The task is to find which of 10 crystals of space group P-3m1 has an elastic constant C12 of 61.59 GPa, within 6.00 GPa. We calculate the elastic constant C12 one candidate at a time with PET-OMat-S in UPET. For each candidate, the mean nearest-neighbour distance is known from earlier calculations and appears in the following table.

| candidate | mean nearest-neighbour distance (Å) |
|---|---|
| NiCu2Ag | 2.5401 |
| NbCrRu4N6 | 2.0957 |
| Mg4CdSnO6 | 2.1973 |
| Mn3ZnTe4 | 2.8547 |
| RbAgCl2 | 2.9671 |
| Cu2AuSn3 | 2.6727 |
| Lu2O3 | 2.2154 |
| MnCoTe2 | 2.6944 |
| TiAl2Co3 | 2.4960 |
| ZrHfNbN3 | 2.2451 |

Among crystals of space group P-3m1, those with a larger mean nearest-neighbour distance mostly have a lower elastic constant C12, according to earlier results. We use this to choose the next candidate. The first candidate is MnCoTe2, with an elastic constant C12 of 19.65 GPa. To raise the value, we pick a crystal with a smaller mean nearest-neighbour distance, NiCu2Ag at 2.5401 Å. It gives 117.21 GPa. From the last two results, a linear estimate gives a mean nearest-neighbour distance of about 2.6281 Å. The closest candidate left is Cu2AuSn3 (2.6727 Å), which gives 63.36 GPa. This crystal meets the target of 61.59 GPa, so the search ends after three runs.